**Effective electron mass across crystals that contain oxygen: a screening study**

Among 8 crystals that contain oxygen, the search is for one with an effective electron mass of 0.25 mₑ within 0.02 mₑ, using r2SCAN+SOC calculations in VASP, one candidate at a time. All calculations start from structures previously relaxed with PBEsol.

Earlier calculations give the band gap of each candidate, as listed below.

| candidate | band gap (eV) |
|---|---|
| ZrO2 (I4_1/amd) | 4.51 |
| HfO2 (I4_1/amd) | 5.03 |
| SiO2 (I4_1/amd) | 6.98 |
| SnSiO3 (R3m) | 1.53 |
| GeO2 (I4_1/amd) | 3.05 |
| GdLuO3 (P3m1) | 4.29 |
| SnO2 (I4_1/amd) | 2.16 |
| LaCu2BiSe2O2 (P4mm) | 0.40 |

The choice draws on earlier results for crystals that contain oxygen: those with a larger band gap mostly show a larger effective electron mass.

For ZrO2, the first candidate, the effective electron mass comes out as 0.64 mₑ.

This is too high, so a crystal with a smaller band gap is next: GeO2, with 3.05 eV. It gives 0.28 mₑ.

A straight line through the last two results puts the target at a band gap of about 2.93 eV. Of those left, SnO2 comes nearest (2.16 eV), and it gives 0.24 mₑ.

With this result, the crystal sought has been found.